The question addressed here is which biaxial strain in the (110) plane gives SrNiCuAs2 (I-4m2) a volume per atom of 17.84 Å³, to within 0.02 Å³. Runs are carried out with PBEsol in GPAW 26.7.0. It should be borne in mind that the workflow permits runs at 0, +0.75, +1.5 and +2.25 % alone.

Run one is made at 0 % and gives 17.69 Å³. The value so far is too low. Since stretching a crystal usually gives it more volume, the next setting lies on the side this indicates, and +0.75 % gives 17.83 Å³. This falls within tolerance, so the search is complete after two runs.